This search determined the pressure at which the lattice parameter a of ZrSiC2 (Cm) equalled 27.06 Å within 0.01 Å, using PBE in GPAW 26.7.0. The available settings were limited to 0, 1.5, 3 and 6 GPa, and no runs were made at other values.

A first calculation at 0 GPa yielded 27.19 Å.
The result up to this point was too high. Because pressure usually shortens the lattice parameters, the setting was changed to 1.5 GPa. This gave 27.12 Å.
From the last two runs, a linear estimate placed the target at roughly 2.8 GPa. The nearest setting available was 3 GPa, which gave 27.06 Å.
With this value inside the tolerance, the search was complete after three runs.